The search covers 11 crystals of space group P-3m1 that contain silicon. Target: a formation energy of -0.297 eV/atom, within 0.050 eV/atom. Each candidate is calculated in turn, with PBE in SIESTA.

The table lists the volume per atom for each candidate. The values come from earlier calculations.

<table>
<tr><th>candidate</th><th>volume per atom (Å³)</th></tr>
<tr><td>Co2NiSi3</td><td>11.0</td></tr>
<tr><td>LiAuSi2B2</td><td>13.6</td></tr>
<tr><td>ZnCu2SiO4</td><td>11.2</td></tr>
<tr><td>SiSn</td><td>28.0</td></tr>
<tr><td>LiAgSi2B2</td><td>13.8</td></tr>
<tr><td>LiCuSi2B2</td><td>12.7</td></tr>
<tr><td>SrAl2Si2</td><td>22.8</td></tr>
<tr><td>YAl2Si2</td><td>20.2</td></tr>
<tr><td>MgCu2SiO4</td><td>11.1</td></tr>
<tr><td>CaAl2Si2</td><td>21.2</td></tr>
<tr><td>Si2Sn</td><td>25.6</td></tr>
</table>

Earlier results cover crystals of space group P-3m1 that contain silicon. In these, the formation energy is mostly higher where the volume per atom is larger. The search uses this as a guide.

YAl2Si2 is calculated first. It gives -0.401 eV/atom. That is too low. The next candidate has a larger volume per atom: CaAl2Si2, at 21.2 Å³. It gives -0.325 eV/atom. This crystal fits the requirement. No further candidates are needed.